This run series determines the biaxial strain in the (100) plane at which the density of NaVO2 (C2/m) reaches 4.36 g/cm³, within 0.01 g/cm³. Each run is a PBEsol calculation in VASP. Calculations are restricted to the settings 0, +0.8, +1.6 and +2.4 %.

The first run is at 0 %. It gives 4.39 g/cm³. The current value is too high. It is known that stretching a crystal usually lowers its density. The search therefore moves to +1.6 %, which gives 4.31 g/cm³. The linear estimate through the two latest points is +0.60 %. Rounded to an available setting, this is +0.8 %. The calculation there gives 4.35 g/cm³. The target of 4.36 g/cm³ is reached within the tolerance. The search stops after three runs.